## Matching a wanted maximum zone-centre phonon frequency without LO shift within crystals of the CdI2 type

Which of these 12 crystals of the CdI2 type has a maximum zone-centre phonon frequency without LO shift of 327 cm⁻¹, within 9 cm⁻¹? The maximum zone-centre phonon frequency without LO shift is calculated for one candidate at a time with LDA in GPAW 26.7.0. We have the mean nearest-neighbour distance for all candidates from earlier calculations. They are listed here.

```
candidate,mean nearest-neighbour distance (Å)
SrGe2,2.73
TiSe2,2.51
ZrSe2,2.65
CaSi2,2.57
NaGe2,2.65
NiO2,1.84
HfTe2,2.83
HfSe2,2.64
CaGe2,2.66
Cu2Au,2.52
ZrS2,2.53
TaS2,2.44
```

For crystals of the CdI2 type, the mean nearest-neighbour distance and the maximum zone-centre phonon frequency without LO shift have mostly moved in opposite directions in earlier results. So we pick candidates with that in mind.

1. For TaS2, the first candidate, the calculation gives 378 cm⁻¹.
2. The last result sits above the target. Next comes ZrS2, with its larger mean nearest-neighbour distance of 2.53 Å, and it gives 326 cm⁻¹.

This crystal meets the target, and we stop.